Using VASP with PBEsol+D3(BJ), candidates from 9 crystals of three elements are calculated one by one until the elastic constant C12 matches 19.84 GPa within 2.00 GPa. Earlier calculations give the mean nearest-neighbour distance of each candidate, listed in the table below.

| candidate | mean nearest-neighbour distance (Å) |
|---|---|
| ZnCd3Se4 (P-43m) | 2.4983 |
| Sr3BiAs (Pm-3m) | 3.0938 |
| Sr3BiP (Pm-3m) | 3.0416 |
| ZnCd3S4 (P-43m) | 2.3850 |
| ZnBeS2 (P-4m2) | 2.1505 |
| In4SbAs3 (P-43m) | 2.6433 |
| ZnCd3Te4 (P-43m) | 2.6742 |
| Sr3BiN (Pm-3m) | 2.7658 |
| Ga4SbAs3 (P-43m) | 2.4629 |

In earlier results for crystals of three elements, crystals with a larger mean nearest-neighbour distance mostly show a lower elastic constant C12. That is the rule used here to select candidates.

Starting with Sr3BiP, the result is 4.77 GPa.

That is too low, so the next candidate should have a smaller mean nearest-neighbour distance: Sr3BiN, with 2.7658 Å. It gives 20.76 GPa.

The search among the candidates therefore ends with this crystal, whose result lies within the tolerance.